Calculations with PBEsol+D3(BJ) in the unnamed code were used to find the pressure at which ScGaO3 (R32) attains a lattice parameter c of 13.81 Å, within 0.02 Å. Runs are restricted to the settings 0, 4, 8 and 16 GPa.

The search was begun at 8 GPa, where 13.60 Å was obtained. The result up to this point was too low. This, together with the fact that pressure usually shortens the lattice parameters, led to 0 GPa being calculated next, and 13.82 Å was obtained. With this, the target was reached to within the tolerance after two runs in total.